The aim is to find the share of O replaced by S at which MgZnCdO3 (Cmc2_1) has a maximum zone-centre vibration frequency of 481 cm⁻¹, to within 40 cm⁻¹. Calculations were carried out with SevenNet-l3i5 in SevenNet 0.13.0. Runs can be carried out at 16.7, 66.7, 83.3 and 100 % and at no other settings.

Starting at 83.3 %, the calculation returns 402 cm⁻¹. The result lies too low, and one run alone does not indicate the direction of change. A second calculation at 16.7 % yields 585 cm⁻¹. A linear estimate from the last two results places the target near 55 %, so the next run is made at 66.7 %, yielding 407 cm⁻¹. The search ends without a setting that satisfies the tolerance. The target, 481 cm⁻¹, falls between the results for the adjacent settings 16.7 % and 66.7 %. Of these, 66.7 % comes closest, giving 407 cm⁻¹. Interpolating linearly, the target would be reached at approximately 46 %.